## Tuning the pressure of Zr (hcp) by varying the biaxial strain in the plane normal to [001]

For Zr (hcp), which biaxial strain in the plane normal to [001] gives a pressure of -2.9 GPa, to within 0.3 GPa? Calculations with PBE, run in the unnamed plane-wave code, will tell us. The runs are restricted to -3.31, -0.4, +0.29, +0.56 and +3.09 %, and no other settings can be used.

Starting at -3.31 %, we obtain 3.2 GPa. The value so far is too high. Since stretching a crystal lowers the pressure in it, the next setting should be -0.4 %, which gives 0.4 GPa.

From a straight line through the two most recent points, the target lies near +3.03 %. At +3.09 %, the nearest available setting, the result is -3.0 GPa. This is within the tolerance, so the search stops here.